This search concerned the biaxial strain in the (001) plane needed for Si (diamond) to reach a strain normal to the plane of 0.88 %, within 0.20 %. The strain normal to the plane was calculated with SCC-DFTB, using DFTB+. Only the settings -2, -1, +1 and +2 % were available for the runs.

The first run, at +2 %, gave -1.70 %. Because a crystal that is stretched in a plane usually gets thinner across it, and the value obtained so far was too low, the appropriate next setting was -1 %. It gave 0.85 %. Since this fell within the tolerance, the search stopped after two runs.